# Determination of the share of Sb replaced by As at which InSb (zinc blende) attains a given lattice parameter a

At what share of Sb replaced by As does the lattice parameter a of InSb (zinc blende) come to 6.4546 Å? A result within 0.0200 Å is accepted, and each run is made with PET-OMat-S+D3(BJ) in UPET 0.3.1. Only a limited set of settings is available for the calculations, namely 0, 25, 50, 75 and 100 %.

At 100 %, the calculation yields 6.1168 Å. The first run was made at the extreme setting, and the value obtained is too low. Only settings on one side remain, so 75 % is taken next. It gives 6.2276 Å. Drawing a straight line through the two most recent results places the target at about 24 %. The calculation is carried out at 25 %, the setting closest to this, giving 6.4408 Å. This value is accepted, as it lies within the tolerance of the target.